Target minimum direct gap across crystals of three elements

One at a time, 11 crystals of three elements are calculated with r2SCAN in VASP 6.6.1 until one reaches a minimum direct gap of 4.8 eV, within 0.2 eV. For each candidate, the mean nearest-neighbour distance from earlier calculations is as follows:

```
candidate                   mean nearest-neighbour distance (Å)
SnSiO4 (Ima2)                                             1.715
Li3PO4 (I-42m)                                            1.697
CsMgSb (P4/nmm)                                           3.243
AgSbSe2 (P3m1)                                            2.616
Na3TlF6 (Fm-3m)                                           2.320
TiIrAs (half-Heusler)                                     2.557
LiCdCl3 (cubic perovskite)                                2.797
GaBAs2 (P-4m2)                                            2.217
Al4As3P (P-43m)                                           2.415
Rb2PdBr6 (Fm-3m)                                          2.761
HfTiO4 (R-3m)                                             2.098
```

The choice draws on earlier results for crystals of three elements: there, a larger mean nearest-neighbour distance usually comes with a smaller minimum direct gap.

1. First calculated is CsMgSb: 1.2 eV.
2. Since the result lies below the target, Al4As3P comes next, with a smaller mean nearest-neighbour distance of 2.415 Å. Its value is 1.7 eV.
3. The value falls short of the target, which points to a smaller mean nearest-neighbour distance. SnSiO4, with 1.715 Å, gives 3.2 eV.
4. This is too low, so the next candidate has a smaller mean nearest-neighbour distance: Li3PO4, at 1.697 Å. It gives 7.5 eV.

The search closes here. From the results and the rule used to pick candidates, the wanted mean nearest-neighbour distance lies between 1.697 Å and 1.715 Å, and none of the untried crystals has a value in that range. Closest so far: SnSiO4, with 3.2 eV.